# Finding the strain along [11-20] under uniaxial stress that gives HfSe2 (CdI2 type) a chosen minimum direct gap

In this part I wanted to find out at which strain along [11-20] under uniaxial stress the minimum direct gap of HfSe2 (CdI2 type) reaches 1.22 eV, within 0.01 eV. To answer this I ran calculations with rev-vdW-DF2 in VASP. The settings available to me were -1.5, -1, -0.5 and 0 %, and no others.

At 0 %, where I began, the value came out as 1.39 eV. The starting setting was already at the limit of the range, and the value was too high, so only one direction was left to search. The run with -0.5 % gave 1.34 eV. A linear estimate from the last two runs put the target at about -1.70 %. I could not use that value exactly, so I ran -1.5 % instead and obtained 1.21 eV. That is close enough to the target of 1.22 eV, and the search ended after three runs.